The task is to find, among 10 crystals that contain vanadium, one whose volume per atom is 12.45 Å³ to within 0.20 Å³. Each candidate is calculated in turn with PET-OMat-S in UPET.

The table below lists the candidates with their mean atomic mass, which is already known.

```
candidate,mean atomic mass (u)
VC (WC type),31.48
VMoN2 (Imm2),43.73
VGa (Cmcm),60.33
VMoGe4 (Cmme),72.90
VCr2 (CdI2 type),51.64
VPtSiGe (Pm),86.68
TaV5N6 (P-6m2),43.31
NbVO5 (Cm),31.98
VCoRuSi6 (P3m1),42.16
Zr2Hf2VN5 (R-3m),66.04
```

For crystals that contain vanadium, earlier results suggest that the volume per atom tends to be larger when the mean atomic mass is higher. We let this guide the search.

1. The first candidate is VGa, and its volume per atom comes out as 14.27 Å³.
2. Since the value is too high, we look for a lower mean atomic mass. VMoN2, at 43.73 u, gives 9.40 Å³.
3. A straight line through the last two results puts the target at a mean atomic mass of about 54.13 u. Of the remaining crystals, VCr2 comes nearest (51.64 u), and it gives 12.51 Å³.

Since this crystal meets the target, the search is finished after three runs.